We look for the strain along [100] under uniaxial stress that brings the uniaxial stress of GaInO3 (Cmc2_1) to -3.4 GPa, within 0.3 GPa, using HSE06+D3(BJ) calculations in the unnamed plane-wave code. Only the settings -1.5, -0.75, +0.75 and +1.5 % are available for calculation.

The first run, at +0.75 %, gives 1.6 GPa. The current value is too high. It is known that more stretching needs more tensile stress, so the search shifts to -1.5 % and finds -3.3 GPa. This one is within the tolerance, and the search finishes.